Goal: find, among 11 crystals of two elements, a crystal whose c-axis Drude plasma energy is 6.391 eV give or take 0.100 eV. Method: PBEsol, code: unnamed code, one crystal per run.

For each candidate, the Fermi velocity is known from earlier calculations and is given in the following table.

| candidate | structure | mean Fermi velocity (×10⁵ m/s) |
|---|---|---|
| RhRu3 | P-6m2 | 5.52 |
| CdSi2 | CdI2 type | 10.63 |
| RuMo | R-3m | 5.70 |
| IrRu | P4/mmm | 6.98 |
| CuPt2 | CdI2 type | 4.60 |
| TiGa2 | I4/mmm | 4.58 |
| VB2 | P6/mmm | 5.03 |
| Cu3Pt | I4/mmm | 7.19 |
| NaAu2 | P6/mmm | 12.70 |
| RhRu | P4/nmm | 5.54 |
| Ta2V | I4/mmm | 4.05 |

Among crystals of two elements, a higher Fermi velocity mostly goes with a higher c-axis Drude plasma energy, according to earlier results. This tells us where to look first.

1. For Ta2V, the first candidate, the c-axis Drude plasma energy is 6.237 eV.
2. Since we fell short, we look for a higher Fermi velocity. TiGa2, at 4.58 ×10⁵ m/s, gives 4.249 eV.
3. This goes against our rule of thumb: TiGa2 took us away from the target. So the Fermi velocity is only a rough guide, and the search goes on. To bring the value up we choose a higher Fermi velocity: Cu3Pt has 7.19 ×10⁵ m/s and gives 6.788 eV.
4. A linear estimate from the last two results points to a Fermi velocity of about 6.78 ×10⁵ m/s. The closest remaining candidate is IrRu, at 6.98 ×10⁵ m/s. It gives 9.944 eV.
5. The result for IrRu moved away from the target, against the rule of thumb, so the Fermi velocity is not all that counts. We carry on with the search. To bring the value down we choose a lower Fermi velocity: CuPt2 has 4.60 ×10⁵ m/s and gives 6.359 eV.

That is close enough to 6.391 eV, and this crystal is the one we were after.